Which of 8 crystals that contain indium has a band gap of 1.147 eV, within 0.080 eV? We calculate the band gap for one candidate at a time. Each run uses PBEsol in ABINIT.

For each candidate, the formation energy is already known from previous calculations. The table collects them.

```
candidate	formation energy (eV/atom)
GaIn3As2N2 (Pm)	0.0010
ScAlIn2N4 (Cmmm)	-0.6549
GaInN2 (Pm)	0.0374
GaIn2Sb2N (P3m1)	0.1921
InAgSO (R3m)	-0.5865
CaIn2 (P6_3/mmc)	-0.4934
Zn2Al2GaInO8 (C2/m)	-2.1682
NbInO4 (P-4m2)	-2.1999
```

We know something about crystals that contain indium from earlier results. When their formation energy rises, their band gap mostly falls. So a candidate with a higher formation energy likely has a smaller band gap.

We begin with CaIn2, which gives 0.000 eV. Too low. We move to a lower formation energy and choose Zn2Al2GaInO8 (-2.1682 eV/atom). The result is 2.531 eV. Too high. We move to a higher formation energy and choose ScAlIn2N4 (-0.6549 eV/atom). The result is 1.049 eV. The search ends here without a match. Based on the results so far and the rule that guided the search, the wanted crystal should have a formation energy between -2.1682 eV/atom and -0.6549 eV/atom. None of the untried candidates has a formation energy in that range. The closest result was that of ScAlIn2N4, with 1.049 eV. The search took three runs in total.